### A chosen mean nearest-neighbour distance for Ga4Sb3As (Amm2), reached by varying the strain along [010] under uniaxial stress

The question is at what strain along [010] under uniaxial stress the mean nearest-neighbour distance of Ga4Sb3As (Amm2) equals 2.5903 Å, give or take 0.0006 Å. Each run is a PBE calculation in the unnamed plane-wave code. Keep in mind that runs are restricted to -1, -0.5, 0, +0.5 and +1 %.

We start at 0 % and get 2.5960 Å. We are too high at the moment. Since stretching a crystal usually moves its atoms apart, -0.5 % is the sensible next step. It comes out at 2.5927 Å. The last two runs, joined by a straight line, point to about -0.86 %. So the next run is at -1 %, the nearest setting available, and it gives 2.5901 Å. That matches 2.5903 Å within the tolerance, so no more runs are needed.